# Finding the biaxial strain in the (0001) plane at which ZnSiN2 (R-3m) reaches a target volume per atom

Question: at which biaxial strain in the (0001) plane does the volume per atom of ZnSiN2 (R-3m) reach 8.143 Å³, within 0.020 Å³? Calculations with PBEsol in SIESTA 5.4.2 answer it. Runs are possible only at -3, -2, -1 and 0 %.

At 0 %, the first result is 8.542 Å³. The current result is too high. It is known that stretching a crystal usually gives it more volume. This points to -1 %, which gives 8.406 Å³.

A linear estimate places the target at about -2.9 %. Since -3 % is the nearest available setting, the next run uses it and gives 8.134 Å³. With this result inside the tolerance, the search ends. It takes three runs in all.